# Tuning the minimum direct gap of MgSiO3 (R-3) by biaxial strain in the (0001) plane

This search determines the biaxial strain in the (0001) plane that gives MgSiO3 (R-3) a minimum direct gap of 6.065 eV within 0.030 eV. Each run is a PBE calculation in FLEUR. No runs can be made at settings other than -3, -2, -1 and 0 %.

A first run at 0 % yields 5.835 eV. Starting from an extreme setting gave a value that is too low. That leaves settings on one side only, and the next run, with -2 %, gives 6.222 eV.

The last two runs define a straight line that meets the target at about -1.2 %. Running at the nearest available setting, -1 %, gives 6.083 eV. The value falls inside the tolerance, which ends the search.